The task is to find the pressure at which CdHg4Te3Se2 (C2/m) has a volume per atom of 24.4 Å³, to within 0.1 Å³. Calculations with PBEsol, run in VASP, are used for this. Calculations are available only at the following settings: 0, 1.5, 3 and 6 GPa.

We begin at 0 GPa, which yields 25.5 Å³. The current value is too high, and pressure lowers the volume per atom. Accordingly, 3 GPa is chosen next. It gives 24.4 Å³. This meets the target of 24.4 Å³ within the tolerance. The search is complete.